We calculate the minimum direct gap of Ca2TiSiO6 (Fm-3m) with r2SCAN in the unnamed plane-wave code at several values of the biaxial strain in the (001) plane, and stop when it reaches 2.587 eV within 0.020 eV. At present the workflow accepts just the settings 0, +1.5, +3 and +4.5 %.

Our first run uses +3 % and returns 2.639 eV.

We are above the target, but one result cannot show the direction. A second run at +4.5 % gives 2.554 eV. Neither +3 % nor +4.5 % reaches the tolerance, although 2.587 eV lies between their results. The search therefore stops with +4.5 % as the nearest setting, giving 2.554 eV, and estimates by a straight line that the target falls at about +3.9 %.